Runs with PBEsol in VASP 6.6.1 are used to find the strain along [111] under uniaxial stress at which ZnTe (zinc blende) has a uniaxial stress of -0.67 GPa, to within 0.10 GPa. Calculations are available only at the following settings: -1.6, -0.8, +0.8 and +1.6 %.

A first calculation at -1.6 % gives -1.30 GPa. The next run uses -0.8 % and gives -0.65 GPa. This choice follows from the value so far being too low, since more stretching needs more tensile stress. This value is acceptable, being within the tolerance, and the search concludes with two runs in all.